Which share of In replaced by Al brings the Poisson's ratio of InN (zinc blende) to 0.257? We accept results within 0.004. Each run is done with UPET at the PET-OMat-S level. The list of possible settings is fixed: 0, 25, 50, 75 and 100 %. Runs at other settings are not possible.

We start at 50 %. The result is 0.275.

Too high so far. We do not yet know which way to move, so we test 25 %. This gives 0.279.

The last step went the wrong way. The next run is on the other side, at 75 %. It gives 0.254.

That is within the tolerance of the target. The search ends here.